The task is to find the strain along [001] under uniaxial stress that brings the volume per atom of Ga4Bi2SbP (I-42m) to 28.09 Å³, within 0.02 Å³. Calculations with PET-MAD-S 1.6 in UPET 0.3.1 answer it. At present the workflow accepts just the settings 0, +1.5, +3 and +4.5 %.

Our first run uses 0 % and returns 27.93 Å³. The last run leaves the value too low. It is known that stretching a crystal usually gives it more volume. Accordingly, the next run takes +3 %, giving 28.25 Å³. A straight line through the last two runs reaches the target at about +1.5 %. The nearest available setting is +1.5 %, and it gives 28.09 Å³. This falls within the tolerance, which completes the search in three runs.